**Finding the pressure at which GeSn (wurtzite) reaches a given volume per atom**

The problem is to find the pressure at which the volume per atom of GeSn (wurtzite) reaches 29.042 Å³, within 0.050 Å³. Calculations with PET-OMat-S in UPET are used to answer it. Only the settings 0, 0.5, 1 and 1.5 GPa may be used for runs. Intermediate values are not accessible.

At 0 GPa, the initial run gives 30.063 Å³. We know from physics that pressure lowers the volume per atom. With the present value too high, the appropriate next setting is 1 GPa, and the calculation there gives 29.363 Å³. A linear estimate from the last two results places the target near 1.46 GPa. We therefore run at 1.5 GPa, the nearest setting available, and obtain 29.054 Å³. The result is within the tolerance, so the target of 29.042 Å³ is met and no further runs are needed.